Which biaxial strain in the (001) plane gives GeSnSe2 (Pmc2_1) a band gap of 0.395 eV, to within 0.020 eV? rev-vdW-DF2 runs in VASP 6.6.1 settle this. Only the settings -1.5, -0.75, 0, +0.75 and +1.5 % are available for runs.

The search starts at +1.5 %, which gives 0.705 eV. The value from the first run, taken at an end of the range, is too high. This leaves the settings on one side only, and +0.75 % comes next, giving 0.651 eV. Not far enough yet. At 0 %, further in the same direction, the result is 0.604 eV. Since the last step fell short, the search goes on to −0.75 %, which gives 0.522 eV. The last two runs give a linear estimate of about −1.91 %. At −1.5 %, the nearest available setting, the result is 0.391 eV. This lies within the tolerance of the target, so no further run is needed. Total: five runs.